To identify which of 12 crystals of four elements reaches a band gap of 2.295 eV within 0.100 eV, the band gap is calculated candidate by candidate with LDA as implemented in VASP 6.6.1. Values of the mean nearest-neighbour distance are available from earlier calculations for all candidates and are collected in the table below.

```
candidate,structure,mean nearest-neighbour distance (Å)
MgTiBi2O6,R3,2.02
PdIr3Si3Ge,Pm,2.41
ReMoP2Cl2,P-6m2,2.48
HfSiN2O,Cc,1.72
ZrTiTa2Si4,Pmm2,2.60
Zr2TiSe3S3,P3m1,2.53
TaVCrC,P-3m1,2.19
MgCdPI,P3m1,2.54
SrCaSn2O6,Imm2,2.11
SrTi2SnO6,Fm-3m,2.09
Sc2AlInN4,Pmmm,2.14
Sr2ZnWO6,P2_1/c,2.04
```

The choice of candidates was guided by earlier results for crystals of four elements, according to which those with a larger mean nearest-neighbour distance mostly show a smaller band gap.

The search is begun with ZrTiTa2Si4, giving 0.000 eV. The result lies below the target. Accordingly, Sc2AlInN4, whose mean nearest-neighbour distance of 2.14 Å is smaller, is calculated next and gives 0.704 eV. This result is too low, so a crystal with a smaller mean nearest-neighbour distance is taken next: MgTiBi2O6, with a mean nearest-neighbour distance of 2.02 Å. It gives 2.568 eV. A straight-line estimate through the latest two results gives a mean nearest-neighbour distance of about 2.04 Å. Of the candidates not yet calculated, Sr2ZnWO6 lies nearest, at 2.04 Å, and yields 2.911 eV. The rule of thumb is not borne out by Sr2ZnWO6, whose result lies further from the target. Factors other than the mean nearest-neighbour distance are evidently involved, and further candidates are calculated. To lower the result, a crystal with a larger mean nearest-neighbour distance is selected: SrCaSn2O6 (2.11 Å). Its calculation yields 2.350 eV. This crystal meets the target within the tolerance and is thus the one being looked for.